Task: find the pressure at which BP (zinc blende) has a volume per atom of 11.272 Å³ ± 0.020 Å³, using PBE+D4 in CP2K 2026.2. You can run the calculation at 0, 2, 4, 6 and 8 GPa, but at no other setting.

We start at 0 GPa and obtain 11.390 Å³. The current result is too high. Because pressure lowers the volume per atom, the step goes to 2 GPa. It gives 11.259 Å³. That meets the target 11.272 Å³ within the tolerance. Search complete after two runs. Exactly 11.272 Å³ would require about 1.80 GPa, by interpolation between the runs.